Aim: to find the biaxial strain in the (111) plane at which the density of InP (zinc blende) reaches 4.490 g/cm³, within 0.008 g/cm³. Method: GFN1-xTB calculations in tblite 0.8.0. No setting other than -1, 0, +1 and +2 % can be used in the runs.

At 0 % the first result is 4.540 g/cm³.

The current result is too high. It is known that stretching a crystal usually lowers its density, so the search moves to +2 %, where the value is 4.433 g/cm³.

A straight line through the last two runs reaches the target at about +0.9 %. The nearest available setting is +1 %, which gives 4.487 g/cm³.

The result agrees with the target of 4.490 g/cm³ to within the tolerance, so the search is complete after three runs.